On the biaxial strain in the (001) plane at which BaNaCeAsO6 (F-43m) attains a prescribed minimum direct gap

At what biaxial strain in the (001) plane does the minimum direct gap of BaNaCeAsO6 (F-43m) come to 2.084 eV, within a tolerance of 0.020 eV? This is settled by calculations at the PBE+D3 level in GPAW. Structural relaxation had been carried out in advance with PBEsol. Calculations are, however, available only at -4.5, -3, -1.5 and 0 %, so the answer must be drawn from these settings alone.

We begin at 0 %, which gives 1.767 eV. −1.5 % is taken next, because the first run, made at the outermost setting, returned a value that was too low and so left only one direction open. The value at −1.5 % is 1.868 eV.

A straight line through the last two runs reaches the target at about −4.7 %. The nearest available setting is −4.5 %, which gives 2.092 eV. The result lies within the tolerance, so no further runs are needed.

The table that follows sets out all of these runs in the sequence in which they were performed.

```
strain (%),minimum direct gap (eV)
0,1.767
-1.5,1.868
-4.5,2.092
```